Adjusting pressure to reach a target minimum direct gap for Mg2AsBr (R3m)

The question is which pressure brings the minimum direct gap of Mg2AsBr (R3m) to 0.15 eV, within 0.01 eV. It is answered by PBE calculations carried out with VASP 6.6.1. Runs are available at 0, 2, 4, 6 and 8 GPa and at no intermediate or further settings.

The first run, at 8 GPa, gives 0.36 eV.

With the first run at the edge of the range giving too high a value, the search could only move in one direction. 4 GPa was therefore used next and gave 0.23 eV.

A straight line through the last two runs reaches the target at about 1.5 GPa. The nearest available setting is 2 GPa, which gives 0.17 eV.

Since the value moved toward the target but did not reach it, the next run is at 0 GPa, further in the same direction. It gives 0.15 eV.

This is within the tolerance, so the search ends after four runs.

For reference, the runs described above are collected in the table below in the order in which they were made.

| pressure (GPa) | minimum direct gap (eV) |
|---|---|
| 8 | 0.36 |
| 4 | 0.23 |
| 2 | 0.17 |
| 0 | 0.15 |